Find the pressure for which the mean nearest-neighbour distance of LiI (rock salt) equals 2.908 Å, within 0.006 Å. The calculations use PET-OMat-S and run in UPET. The allowed settings are 0, 1, 2, 3 and 4 GPa. We cannot run a calculation at any other setting.

First, a run at 0 GPa. This gives 3.008 Å.

We have a value that is too high. It is known that pressure usually brings the atoms closer together. This points to 1 GPa as the next setting. That run gives 2.962 Å.

Draw a straight line through the last two results. It meets the target near 2.2 GPa. We run at 2 GPa, the closest setting. The result is 2.925 Å.

We moved in the right direction but fell short. We go on to 3 GPa. The result is 2.893 Å.

The answer is that no available setting works. The target 2.908 Å lies between the results of the neighbours 2 GPa and 3 GPa, and both are outside the tolerance. The closest is 3 GPa, giving 2.893 Å. A straight line through the two results reaches the target near 2.5 GPa.